The task is to find, among 10 crystals of two elements, one with a density within 0.100 g/cm³ of 5.378 g/cm³. Each candidate requires a separate rev-vdW-DF2 calculation in Quantum ESPRESSO.

Values of mean atomic mass, already known for all candidates, are as follows.

| candidate | structure | mean atomic mass (u) |
|---|---|---|
| MoS2 | R3m | 53.36 |
| AsF5 | I4/m | 28.32 |
| IF3 | Cmc2_1 | 45.97 |
| WSe2 | R3m | 113.93 |
| ScCl | R-3m | 40.20 |
| BiBr3 | P2_1/c | 112.17 |
| GeTe | rock salt | 100.11 |
| ScCl3 | R-3 | 37.83 |
| Sn2O3 | R-3 | 57.08 |
| SiC | WC type | 20.05 |

In earlier results for crystals of two elements, the density mostly rises with the mean atomic mass: a higher mean atomic mass goes with a higher density. The candidates are chosen accordingly. The first run, on ScCl3, yields 2.452 g/cm³. Since the value lies below the target, GeTe is chosen for its higher mean atomic mass of 100.11 u. It yields 6.205 g/cm³. Since the value lies above the target, Sn2O3 is chosen for its lower mean atomic mass of 57.08 u. It yields 5.491 g/cm³. A straight line through the last two results puts the target at a mean atomic mass of about 50.27 u. Of the crystals left, MoS2 comes nearest, with 53.36 u, and gives 4.963 g/cm³. The search ends without a result. From the results so far and the rule that guided the search, the wanted crystal should have a mean atomic mass between 53.36 u and 57.08 u. No untried candidate lies in this range. The closest result is that of Sn2O3, 5.491 g/cm³.